Finding the pressure that gives K2Li2AsBr (R3m) the wanted mean nearest-neighbour distance

The question is simple to state: what pressure gives K2Li2AsBr (R3m) a mean nearest-neighbour distance of 2.80 Å, to within 0.01 Å? Calculations with PBEsol in VASP 6.6.1 provide the answer. I can only run the calculation at the following settings: 0, 0.5, 1 and 2 GPa.

The first run, at 0 GPa, gives 2.87 Å. My result is too high at this point. Since pressure usually brings the atoms closer together, the next setting should be 1 GPa. It gives 2.83 Å.

If I draw a straight line through the last two results, it meets the target near 1.75 GPa. I run the closest available setting, 2 GPa, and obtain 2.80 Å. This result lies within the tolerance of the target value, so no further run is needed.